We search 14 crystals that contain lead for a band gap of 3.3 eV. The tolerance is 0.1 eV. Candidates are calculated one after the other with HSEsol in VASP 6.6.1. All geometries had been optimized with r2SCAN before this work. Below, each candidate appears with its known mean atomic mass.

| candidate | mean atomic mass (u) |
|---|---|
| SrTi2PbO6 (Pmm2) | 49 |
| BaTiPb2O6 (P4mm) | 70 |
| SrSn2PbSe6 (Imm2) | 101 |
| SiGe2Pb (P-4m2) | 95 |
| CoCu2PbSe4 (I-42m) | 89 |
| CdPbSeS (I-4m2) | 108 |
| Cs3SnPb2I9 (P-3m1) | 138 |
| Cd2SnPb2Se5 (R3m) | 115 |
| Sn4PbTe5 (I4/mmm) | 132 |
| Ba4SnPb3S8 (P1) | 97 |
| Ti4Pb2O9F2 (C2/m) | 46 |
| NaPbI3 (cubic perovskite) | 122 |
| HfTi2Pb3O9 (Cmmm) | 69 |
| HfTiPb2O6 (P4/mmm) | 74 |

Earlier results for crystals that contain lead show that a higher mean atomic mass mostly goes with a smaller band gap. This guides the choice.

1. A first calculation, for Sn4PbTe5, gives 0.3 eV.
2. Below the target, the search moves to a lower mean atomic mass and takes BaTiPb2O6 (70 u). This gives 1.4 eV.
3. Since this is too low, a crystal with a lower mean atomic mass is taken next: SrTi2PbO6, with a mean atomic mass of 49 u, which gives 3.3 eV.

The tolerance is met. The search is complete after three runs.